The objective was a minimum direct gap of 2.34 eV (tolerance 0.01 eV) for HfSnO4 (Cmmm), adjusted through the strain along [001] under uniaxial stress. Runs were done in VASP with PBEsol. Runs were possible only at -2.4, -1.2, 0, +1.2 and +2.4 %.

The first run, at -2.4 %, gave 2.38 eV. The initial setting was at one end of the range, and the result was too high. All remaining candidates lay on one side of it. The next run used -1.2 % and gave 2.34 eV. That value lay within the tolerance, and the search was closed.